At which shear strain between [110] and [001] does the minimum direct gap of BaSrTi2O6 (P4/mmm) come to 3.792 eV, within 0.010 eV? This is determined here by calculations with GLLB-SC, carried out in GPAW. Before these calculations, all structures were relaxed with PBE. Only the settings 0, +2.25, +4.5 and +6.75 % were available for the runs.

We start at +4.5 %, where the calculation yields 3.690 eV. As the result is too low and the direction of change is not yet known, we try 0 % next and obtain 3.793 eV. Since this falls within the tolerance, the search is finished.